Calculations with r2SCAN+rVV10 in VASP were used to find the number of layers that brought the ionisation energy of SnO (P4/nmm) to 4.31 eV, within 0.04 eV. Only the settings 1, 2, 3 and 4 layers were available for runs.

A first calculation at 3 layers gave 4.41 eV. Since the value was too high and one run gave no direction, the next run was placed at 1 layer. Result: 5.84 eV. Since the last step had gone the wrong way, a run on the other side, at 4 layers, was made next. It gave 4.31 eV. That met the target within the tolerance. The search was closed after three runs.